Using PBE in GPAW 26.7.0, we calculate the maximum zone-centre phonon frequency without LO shift of 12 crystals of space group P6_3/mmc one by one until a value of 521.1 cm⁻¹, within 50.0 cm⁻¹, is found.

For each candidate, the volume per atom from earlier calculations is given in the table below.

| candidate | volume per atom (Å³) |
|---|---|
| ScN | 13.5 |
| AuCl | 30.4 |
| KLiTe2 | 35.8 |
| C | 5.7 |
| Rh | 14.2 |
| RbCl | 46.0 |
| SrReH9 | 9.2 |
| VC | 10.6 |
| Sn | 36.4 |
| In | 27.1 |
| NaLiTe2 | 29.7 |
| AlInS3 | 21.1 |

For crystals of space group P6_3/mmc, earlier results indicate that the maximum zone-centre phonon frequency without LO shift is mostly lower when the volume per atom is larger. The search makes use of this.

The first candidate is VC, with a maximum zone-centre phonon frequency without LO shift of 718.6 cm⁻¹. The result lies above the target. Moving to a larger volume per atom, we calculate Rh (volume per atom 14.2 Å³) and find 234.9 cm⁻¹. A linear estimate from the last two results places the target near a volume per atom of 12.1 Å³. The closest remaining candidate is ScN (13.5 Å³), which yields 498.4 cm⁻¹. The result for ScN, 498.4 cm⁻¹, is within the tolerance, which completes the search after three runs.